Search over biaxial strain in the (10-10) plane for the target strain normal to the plane of MgZn5O6 (R3)

For MgZn5O6 (R3), we vary the biaxial strain in the (10-10) plane and calculate the strain normal to the plane with MACE-MPA-0+D3(BJ) in MACE 0.3.16 until it meets −3.153 %, within 0.300 %. The search is limited to the settings -3, -1.5, +1.5 and +3 %.

The search begins at −3 %, with a result of 3.705 %.

Because a crystal that is stretched in a plane usually gets thinner across it, a result that is too high points to −1.5 % as the next setting. That run gives 1.770 %.

A straight line through the two latest results meets the target near +2.3 %, so the next run uses +3 % and returns −2.999 %.

With the result inside the tolerance around the target of −3.153 %, the search finishes after three runs.